Using mBJ in VASP, we calculate the band gap of candidates from a set of 9 crystals of space group P6_3mc, one at a time, until one lies within 0.2 eV of 4.5 eV. Before running these calculations, we relaxed all structures with r2SCAN.

The table below lists the mean atomic mass of each candidate, which is already known.

```
candidate  mean atomic mass (u)
K6ZnSe4                      56
CaAlBiO                      73
SrGeO3                       42
CaHgSO                       72
SrSnO3                       51
CaAlSbO                      51
SiGeO4                       27
HgS                         116
CaAlPO                       29
```

Within crystals of space group P6_3mc, earlier results link the two properties. Crystals with a higher mean atomic mass mostly have a smaller band gap, and we pick the next candidate with this in mind.

The search begins with K6ZnSe4. Its band gap is 3.9 eV. To bring the result up, we choose SrSnO3, whose mean atomic mass of 51 u is lower. Its result is 4.5 eV. That matches the target within the tolerance, and the search ends with this crystal.